**Density of states near the Fermi level among crystals of space group R-3 that contain fluorine**

We look for a crystal with a density of states near the Fermi level of 0.825 states/eV per atom, allowing 0.030 states/eV per atom. There are 8 candidates, all crystals of space group R-3 that contain fluorine. The calculations use PBE in VASP 6.6.1, one candidate at a time.

Known values of the mean atomic mass for all candidates:

\begin{tabular}{lr}
\hline
candidate & mean atomic mass (u) \\
\hline
CrSnF6 & 36 \\
MnWF6 & 44 \\
CuSnF6 & 37 \\
LiIrF6 & 39 \\
LiRhF6 & 28 \\
PdPtF6 & 52 \\
ZnWF6 & 45 \\
LiPtF6 & 40 \\
\hline
\end{tabular}

We choose by mean atomic mass. For crystals of space group R-3 that contain fluorine, a higher mean atomic mass has mostly gone with a higher density of states near the Fermi level. Start with PdPtF6. The result is 1.181 states/eV per atom. The value is too high. A lower mean atomic mass should help, so we try MnWF6 (44 u). It gives 0.825 states/eV per atom. The result meets 0.825 states/eV per atom. This is the crystal we sought, found after two runs.